This run series determines the share of P replaced by Te at which the lattice parameter b of Al2GaAs2P (Cm) reaches 3.975 Å, within 0.003 Å. Each run is an r2SCAN calculation in the unnamed code. Only the settings 0, 11.11, 16.67 and 25 % are available for runs.

The search starts at 11.11 %. The result is 3.981 Å. Since the value is too high, the setting has to change. Which way to change it is unknown after one run. The run at 25 % gives 4.019 Å. The change moved the value away from the target. The next run therefore goes the other way, to 0 %. It gives 3.967 Å. The target of 3.975 Å lies between the results for 0 % and 11.11 %. These two settings are neighbours in the available range. Neither result is within the tolerance. The closest is 11.11 %, with 3.981 Å. A straight line between the two results reaches the target at about 6.3 %.